Among 13 crystals of space group P3m1 that contain sulfur, one with a density of 6.862 g/cm³ ± 0.090 g/cm³ is sought. Each candidate is calculated in turn, using optB88-vdW in CP2K.

Known mean atomic mass for all candidates:

| candidate | mean atomic mass (u) |
|---|---|
| WMoTeS3 | 84 |
| PtSnSeS3 | 81 |
| Sn3Se5S | 87 |
| Ge2SeS3 | 53 |
| WSnSe2S2 | 87 |
| BaHfS3 | 82 |
| Mo3Se5S | 79 |
| TaW2MoS8 | 75 |
| NbMo3Se3S5 | 65 |
| Zn5HgTeS5 | 68 |
| W3MoSe2S6 | 83 |
| Mo2Te3S | 101 |
| Zr2WSnS8 | 62 |

Guide for the choice: in earlier results on crystals of space group P3m1 that contain sulfur, those with a higher mean atomic mass mostly had a higher density. Candidate 1, NbMo3Se3S5: density 5.398 g/cm³. Below target. WMoTeS3, whose mean atomic mass is higher at 84 u, gives 6.895 g/cm³. This crystal matches the target of 6.862 g/cm³. The search ends after two runs.